Which of the crystals of space group Pm-3m reaches the wanted effective electron mass

Which of 10 crystals of space group Pm-3m reaches an effective electron mass of 0.359 mₑ, within 0.010 mₑ? To answer this, the effective electron mass is computed with PBEsol in GPAW for one candidate at a time.

Earlier calculations already provide the band gap for every candidate, and these values are collected in the following table.

```
candidate  band gap (eV)
Ca3AsN               0.7
SrPb3F8              4.5
Ca3PN                0.7
CsAg3Cl4             1.0
Na4H3F               3.7
NaLi3H4              3.2
Ba3PbS4              1.6
Ca3SbN               0.4
Ca3BiN               0.3
K3IO                 1.1
```

The choice is guided by earlier results for crystals of space group Pm-3m, where the effective electron mass is mostly larger when the band gap is larger. The first calculation, for Ca3BiN, yields 0.129 mₑ. The result falls short of the target, so the search moves to Ba3PbS4, whose band gap of 1.6 eV is larger. It gives 0.210 mₑ. Following a straight line through the previous two results, the target should lie at a band gap near 4.0 eV. Of the crystals not yet calculated, Na4H3F (3.7 eV) is closest, giving 0.462 mₑ. Drawing a straight line through the two most recent results places the target near a band gap of 2.8 eV. The nearest remaining crystal is NaLi3H4, at 3.2 eV, which yields 0.362 mₑ. With this value the crystal meets the requirement, and no further candidates need to be calculated.